**Finding a crystal with a given density among crystals of two elements**

The task is to find, among 11 crystals of two elements, one with a density of 2.232 g/cm³, within 0.400 g/cm³. Candidates are calculated one after another with PBE in VASP.

The following table lists the candidates together with their known mean atomic mass.

| candidate | structure | mean atomic mass (u) |
|---|---|---|
| Bi2Se3 | R-3c | 130.97 |
| Ti5W | P4/mmm | 70.53 |
| SnTe3 | I4mm | 125.38 |
| NaP3 | P-31m | 28.98 |
| TaW | rock salt | 182.39 |
| MoC3 | Cu3Au type | 33.00 |
| Ho2O | Cmcm | 115.29 |
| Ga2O | Amm2 | 51.81 |
| GaW2 | I4/mmm | 145.80 |
| Ga3C | Fm-3m | 55.29 |
| DyAl | CsCl type | 94.74 |

Earlier results for crystals of two elements show that those with a higher mean atomic mass mostly have a higher density, and we use this to guide the choice. The first candidate is Ho2O, and its density comes out as 7.290 g/cm³. The value is too high. Ga2O, whose mean atomic mass is lower at 51.81 u, comes next and gives 4.853 g/cm³. This is too high, so we move to a crystal with a lower mean atomic mass: NaP3, with 28.98 u. It gives 2.236 g/cm³. The result is within the tolerance, so this is the crystal we were looking for.